# Setting the volume per atom of BaB6 (Pm-3m) by varying the biaxial strain in the (110) plane

Our question concerns BaB6 (Pm-3m): which biaxial strain in the (110) plane yields a volume per atom of 10.494 Å³ within 0.040 Å³? We proceed by running PBE+D3(BJ) calculations in CP2K. Since calculations could be done at -3.6, -2.4, -1.2 and 0 % only, the question must be answered among these values.

Starting at 0 %, we find 10.989 Å³.

The value so far is too high. Since stretching a crystal usually gives it more volume, the next setting to try is -2.4 %, which gives 10.568 Å³.

Still short of the target, we push on to -3.6 %, where the result is 10.359 Å³.

The target of 10.494 Å³ lies between the results for -3.6 % and -2.4 %, which are neighbouring settings, but neither result is within the tolerance. The closer of the two is -2.4 %, at 10.568 Å³. A straight line between them would reach the target at about -2.8 %.

The following table summarises each run in turn, from first to last.

| strain (%) | volume per atom (Å³) |
|---|---|
| 0 | 10.989 |
| -2.4 | 10.568 |
| -3.6 | 10.359 |